### Searching among crystals that contain iron for a given density

Among 11 crystals that contain iron, which one has a density equal to 9.334 g/cm³, to within 0.200 g/cm³? We answer this by calculating the density of candidates in turn, using LDA in SIESTA. For every candidate the mean atomic mass is known beforehand, as listed here.

| candidate | structure | mean atomic mass (u) |
|---|---|---|
| FeNi3 | Cu3Au type | 57.98 |
| VAlFe2 | Heusler | 47.40 |
| Li4Fe3NiO8 | R-3m | 23.87 |
| FeRu | WC type | 78.46 |
| FePdB2 | Pmc2_1 | 45.97 |
| VFe3 | Cu3Au type | 54.62 |
| FeN | zinc blende | 34.93 |
| InFeO3 | R-3c | 43.73 |
| Fe4Co | I4/mmm | 56.46 |
| Zr2Mn3Fe3N2 | P-4m2 | 54.28 |
| TaFeSb | half-Heusler | 119.52 |

Earlier results for crystals that contain iron show that those with a higher mean atomic mass mostly have a higher density. We use this to guide the choice.

The first candidate is InFeO3, whose density comes out at 7.373 g/cm³. The target has not been reached, and so the next choice is FeRu, with a higher mean atomic mass (78.46 u). This gives 11.266 g/cm³. The straight line through the last pair of results reaches the target at a mean atomic mass of about 61.22 u. We therefore take FeNi3, whose mean atomic mass is 57.98 u, and find 9.404 g/cm³. With this result we have found the crystal sought, and the search ends.